## Finding the biaxial strain in the (001) plane that gives Ba2TiSnO6 (Fm-3m) the wanted band gap

For Ba2TiSnO6 (Fm-3m), we look for the biaxial strain in the (001) plane at which the band gap comes to 5.015 eV, allowing 0.020 eV either way. We use PBE0 in VASP for each calculation. A different method, PBE, was used earlier to relax the crystal structures. One practical point before we go on: calculations can be done only at -2, -1, 0, +1 and +2 %.

For a start, we try -2 %, which gives 5.193 eV. Here is what we know so far: the first run used the end of the range, and its value is too high. The remaining settings all lie on one side of it. Trying 0 % next, we get 4.976 eV. Since the results at -2 % and 0 % are on either side of the target, we pick -1 %, between the two. This gives 5.084 eV. No setting hits the target of 5.015 eV. It falls between the results for -1 % and 0 %, which sit next to each other, yet both miss by more than the tolerance. The nearest result comes from 0 %: 4.976 eV. Drawing a straight line between the two gives an estimate of about -0.4 %.